### Matching a wanted minimum direct gap among crystals that contain gallium

This section looks for one among 14 crystals that contain gallium with a minimum direct gap of 3.353 eV, within 0.100 eV. Candidates are calculated one at a time with r2SCAN in the unnamed plane-wave code. The table below lists the formation energy of each candidate. These values come from earlier calculations.

| candidate | structure | formation energy (eV/atom) |
|---|---|---|
| SrAlGaS4 | P4/nbm | −1.544 |
| Al3Ga2InN6 | P31m | −1.012 |
| Al3GaInP5 | R3m | −0.606 |
| Sr4AlGa3Si4H4 | P3m1 | −0.516 |
| Ga3In2As5 | I-4m2 | −0.408 |
| LuGaO3 | R-3c | −2.881 |
| YSc2Ga2N5 | R-3m | −1.262 |
| Ga2InBP4 | P3m1 | −0.201 |
| AlGaInSb3 | P6_3mc | −0.213 |
| SrTiGa2O6 | P4/mmm | −2.117 |
| Sc3ZnGaCdO8 | R3m | −2.819 |
| Sc2GaIn2N5 | C2/m | −0.831 |
| Ga2TeS2 | I4_1md | −0.714 |
| Al2Ga2SbP3 | Amm2 | −0.468 |

Among crystals that contain gallium, the formation energy and the minimum direct gap mostly move in opposite directions. So a higher formation energy points to a smaller minimum direct gap. This guides the next choice. The first calculation is for SrTiGa2O6. Its minimum direct gap is 0.953 eV. Since this is too low, LuGaO3 is chosen next. Its formation energy, −2.881 eV/atom, is lower. It gives 4.657 eV. A straight line through the last two results puts the target at a formation energy of about −2.612 eV/atom. Of the candidates left, Sc3ZnGaCdO8 comes nearest, at −2.819 eV/atom. It gives 3.289 eV. The value is close enough to 3.353 eV. This crystal is therefore the answer.